We are looking for a crystal among 12 crystals with the zinc-blende structure whose static permittivity is 6.0 to within 0.3. The static permittivity is calculated for one candidate after another, using PBE in Quantum ESPRESSO 7.5.

For each candidate, the band gap is known from previous calculations. These values are collected here.

```
candidate	band gap (eV)
SiC	1.375
GaP	1.562
LiCl	5.950
ScN	2.437
GeC	1.659
BAs	1.208
ScAs	1.569
BeO	6.921
TlBr	2.935
MgO	3.487
TlI	2.653
BP	1.256
```

Our choice was guided by earlier results for crystals with the zinc-blende structure, which show that those with a larger band gap mostly have a lower static permittivity.

The first candidate is GeC, and its static permittivity comes out as 11.2. The result is above the target. Following the rule of thumb, we turn to a larger band gap and try LiCl (5.950 eV), which gives 4.7. This is too low, so we next take a crystal with a smaller band gap: MgO, whose band gap is 3.487 eV. It gives 6.1. This is the crystal we were looking for, so the search ends here after three runs.